## Among crystals of space group Immm, a crystal with the wanted shear modulus

Among 10 crystals of space group Immm, the aim is to find a crystal with a shear modulus of 41.4 GPa, within 5.0 GPa. The calculations use PET-OMat-S in UPET and treat one candidate at a time. Values of the mean nearest-neighbour distance for all candidates come from earlier calculations and are shown here.

| candidate | mean nearest-neighbour distance (Å) |
|---|---|
| HfNb2C3 | 2.27 |
| Mg6SiSn2 | 2.82 |
| Ni4Pd | 2.47 |
| Hf4TiB5 | 2.37 |
| Mg2MnSe3 | 2.74 |
| AlCoCu2 | 2.46 |
| Zr2NbCN2 | 2.26 |
| VW2Si6 | 2.59 |
| Mn3Fe6Si2Ge | 2.41 |
| Al4InN5 | 2.03 |

Since earlier results for crystals of space group Immm show that those with a larger mean nearest-neighbour distance mostly have a lower shear modulus, the mean nearest-neighbour distance of each candidate offered a guide to where its shear modulus would lie.

The search starts with Ni4Pd, which gives a shear modulus of 77.1 GPa. The result is too high. Turning to a larger mean nearest-neighbour distance, the next candidate is VW2Si6 (2.59 Å), which gives 151.0 GPa. The rule of thumb does not hold for VW2Si6, whose result moved away from the target. Other factors besides the mean nearest-neighbour distance play a part, and the search goes on. With the value too high, a candidate with a larger mean nearest-neighbour distance follows. Mg6SiSn2, whose mean nearest-neighbour distance is 2.82 Å, gives 30.1 GPa. According to a straight line through the last two results, a mean nearest-neighbour distance of about 2.80 Å should meet the target. The closest of the remaining crystals is Mg2MnSe3, with 2.74 Å, which gives 38.9 GPa. This matches the target of 41.4 GPa, so the search stops with this crystal.